**On the choice of biaxial strain in the (001) plane that gives AlGa2As3 (Imm2) a desired band gap**

We ask what biaxial strain in the (001) plane brings the band gap of AlGa2As3 (Imm2) to 0.98 eV, allowing a deviation of 0.02 eV. The answer is sought through calculations with PBEsol in GPAW 26.7.0. It should be kept in mind that the available settings are restricted to -2, -1, 0, +1 and +2 %, and no calculation can be performed between or beyond them.

A first calculation at 0 % yields 0.94 eV. As the result is too low and one run is not enough to tell the direction, we try -1 % next, which gives 0.98 eV. This lies within the tolerance, and the search ends here.